This search determined the pressure at which the electronic permittivity of BeTe (zinc blende) equalled 7.82 within 0.01, using PBEsol in Quantum ESPRESSO. The runs were restricted to the following settings: 0, 2, 4 and 6 GPa.

The search began at 0 GPa, where the calculation gave 7.61. The first run, at an extreme setting, had fallen short of the target. With only one direction open, 2 GPa came next. Its result was 7.68. The straight line through the two most recent results crossed the target near 6.0 GPa. At 6 GPa, the nearest available setting, the result was 7.82. The target of 7.82 was thereby met within the tolerance, and the search ended after three runs.